**Finding a crystal with a wanted density among crystals that contain silicon**

The aim is to find, among 14 crystals that contain silicon, one with a density of 3.48 g/cm³ (tolerance 0.30 g/cm³). Each candidate is calculated in turn with PBE in the unnamed plane-wave code.

Listed below is the mean atomic mass of each candidate, already known:

| candidate | structure | mean atomic mass (u) |
|---|---|---|
| Pd3PtSi2Ge2 | Pm | 89 |
| Co3Ni5Si3Ge5 | Pm | 57 |
| Si5GeN8 | Pm | 23 |
| WSi3O8 | Pmm2 | 33 |
| PdPt5Si3 | C2 | 130 |
| NbWSi2 | Pmc2_1 | 83 |
| SmHfSi | I4/mmm | 119 |
| Ni4SiGe3 | Pm | 60 |
| Sr3LaSi8 | R32 | 52 |
| SiGeO4 | C222_1 | 27 |
| SiPb11 | P1 | 192 |
| Si2Pb | P3m1 | 88 |
| SiGeO4 | P2_1/c | 27 |
| CoNiSi3Ge | R3m | 46 |

For crystals that contain silicon, earlier results mostly pair a higher mean atomic mass with a higher density, and this guides the search.

The search begins with WSi3O8, at 6.15 g/cm³. Since the value is too high, we pick Si5GeN8 with its lower mean atomic mass (23 u) and obtain 3.52 g/cm³. That is within tolerance. This crystal is the one looked for, and the search ends.